The task is to set the strain along [010] under uniaxial stress so that the density of TaNbSe3 (P2_1/m) is 8.34 g/cm³, give or take 0.01 g/cm³. We use PBE calculations in VASP. The runs are limited to -3, -1.5, 0, +1.5 and +3 %.

We start at -1.5 %. The result is 8.31 g/cm³.

It is known that stretching a crystal usually lowers its density. The current value is too low, so the next setting was -3 %. This run gave 8.38 g/cm³.

The settings -3 % and -1.5 % are neighbours. The target of 8.34 g/cm³ lies between their results. Neither result is within the tolerance. The closest one is -1.5 %, with 8.31 g/cm³. A straight line between the two results reaches the target at about -2.1 %.